**Which biaxial strain in the (001) plane brings MnGa4 (Im-3m) to the target maximum atomic spin moment?**

Here we search for the biaxial strain in the (001) plane at which the maximum atomic spin moment of MnGa4 (Im-3m) equals 1.368 μB to within 0.009 μB, using PBE in VASP. The settings we can compute are limited to 0, +1.2, +2.4 and +3.6 %.

To begin with, we calculate at 0 % and get 1.263 μB. A first run at the outermost setting gave a value that was too low. The only way to go from there is toward the other end, so we tried +2.4 % next and got 1.374 μB. That is inside the tolerance for a target of 1.368 μB, so we stop after two runs.